Crystals that contain hafnium: screening by band gap

11 crystals that contain hafnium. Looking for a band gap of 1.03 eV (within 0.04 eV). One calculation per candidate, rSCAN in VASP 6.6.1. Structures were relaxed beforehand with a different method, PBE+D3(BJ).

Each candidate's mean atomic mass is already available. Here it is.

| candidate | mean atomic mass (u) |
|---|---|
| Hf2VTe3Se3 (P3m1) | 114.18 |
| HfPtS4 (P2/m) | 83.64 |
| HfWMo2Te8 (Pm) | 131.25 |
| Hf2TeSe3 (P2_1/m) | 120.25 |
| Zr2Hf3S10 (C2/m) | 69.23 |
| HfTiN2Cl2 (P2_1/m) | 54.21 |
| HfPtSe3S (P3m1) | 107.09 |
| ZrHf3Se8 (P-3m1) | 104.87 |
| HfReSe4 (P2/m) | 113.43 |
| Hf2TeSeS2 (P3m1) | 104.61 |
| HfPtSe4 (P2/m) | 114.91 |

For crystals that contain hafnium, a higher mean atomic mass mostly goes with a smaller band gap. That is from earlier results. We use it to pick the next candidate.

Began with HfReSe4, which gives 0.00 eV. Too low a result points to a lower mean atomic mass, and HfTiN2Cl2, at 54.21 u, is calculated next, yielding 1.42 eV. Linear estimate: mean atomic mass near 70.47 u. Nearest remaining candidate is Zr2Hf3S10, at 69.23 u. Got 1.01 eV. This is the one. We stop here.